For Ag3Sb (P-6m2), we seek the biaxial strain in the (0001) plane that brings the strain normal to the plane to -2.617 %, allowing a deviation of 0.200 %. The values come from UPET calculations with PET-MAD-S 1.6. Calculations are available at -2, -1, +1 and +2 % and at no other settings.

The first run, at -1 %, gives 1.097 %.

The value so far is too high. Since a crystal that is stretched in a plane usually gets thinner across it, the next setting is +1 %, which gives -1.094 %.

Fitting a straight line to the last two runs gives an estimate of about +2.4 % for the target. With +2 % as the nearest available setting, the result is -2.554 %.

The target of -2.617 % is thereby met within the tolerance, after three runs in all.